At what strain along [1-100] under uniaxial stress does the density of LiAg2 (P-62m) come to 7.341 g/cm³, within 0.006 g/cm³? This is settled by calculations with MACE-MPA-0 in MACE 0.3.16. Runs could be performed at -3.6, -2.4, -1.2 and 0 % and at no other settings.

Starting at 0 %, the result is 7.298 g/cm³. Since stretching a crystal usually lowers its density and the present value is too low, −1.2 % is the natural next setting. It yields 7.340 g/cm³. With this value inside the tolerance, no further runs are needed.